## Cs2TiCu2Se4 (P4_2/mcm) and the pressure needed for a target lattice parameter c

At which pressure does the lattice parameter c of Cs2TiCu2Se4 (P4_2/mcm) reach 13.898 Å, within 0.020 Å? Calculations with PBEsol in GPAW 26.7.0 answer this. We can compute the crystal only at 0, 0.5, 1, 1.5 and 2 GPa.

A first calculation at 1.5 GPa yields 13.976 Å.

So far the result is too high, and physics points the way: pressure usually shortens the lattice parameters. The search therefore tries 2 GPa and obtains 13.885 Å. That meets the target of 13.898 Å within the tolerance, so no further runs are needed.